# Screening crystals with the half-Heusler structure for one particular linear thermal expansion coefficient at 300 K

Among 12 crystals with the half-Heusler structure, we look for a linear thermal expansion coefficient at 300 K of 15.87 ×10⁻⁶/K, within 0.20 ×10⁻⁶/K. Calculations with PBEsol in VASP 6.6.1 handle one candidate at a time.

Previous work has computed the bulk modulus for each candidate. The table collects these values.

```
candidate  bulk modulus (GPa)
NbCoSb                    175
ScPdSb                    112
YPdBi                      88
TiPtSi                    181
TiIrSb                    173
ScAuSi                    118
HfNiGe                    159
CaAuSb                     66
HfPdSi                    160
TaRuSb                    195
PdPtSi                    208
HfPtGe                    166
```

Past calculations on crystals with the half-Heusler structure point to a trend. A higher bulk modulus mostly comes with a smaller linear thermal expansion coefficient at 300 K. This guides the choice of candidates.

The first candidate is TiPtSi. Its linear thermal expansion coefficient at 300 K comes out at 6.31 ×10⁻⁶/K.

The result falls short. We turn to a crystal with a lower bulk modulus: CaAuSb, at 66 GPa. Its result is 15.82 ×10⁻⁶/K.

This crystal matches 15.87 ×10⁻⁶/K closely enough. The search is over.